To find the strain along [0001] under uniaxial stress at which the uniaxial stress of ZrTiGe2O6 (R3m) is -1.5 GPa, within 0.3 GPa, I ran a series of calculations with optB88-vdW in CP2K. I should add that I can only run the calculations at -2.4, -1.2, +1.2 and +2.4 % and at nothing in between.

My starting point was -2.4 %, and the result there was -2.7 GPa. Since the value was too low and more stretching needs more tensile stress, the sensible next step was +1.2 %. It gave 1.3 GPa. From a linear estimate based on the last two runs, the target should lie near -1.3 %, so I went to the nearest available setting, -1.2 %, and got -1.4 GPa. Since this lies within the tolerance, the search was complete after three runs.

The runs I mentioned are gathered in the following table, in the same order as I ran them.

```
strain (%),uniaxial stress (GPa)
-2.4,-2.7
1.2,1.3
-1.2,-1.4
```